This part concerns SrCa2As2 (P-3m1). Using PET-OMat-S calculations in UPET, I search for the biaxial strain in the (0001) plane at which its in-plane stress is -1.67 GPa, give or take 0.20 GPa. My runs are restricted to -2.4, -1.2, +1.2 and +2.4 %.

At -1.2 % I get -0.79 GPa.
The value so far was too high. Since more stretching needs more tensile stress, I moved to -2.4 %, on the side this points to, and obtained -1.70 GPa.
That is close enough to the target of -1.67 GPa, and the search ends here.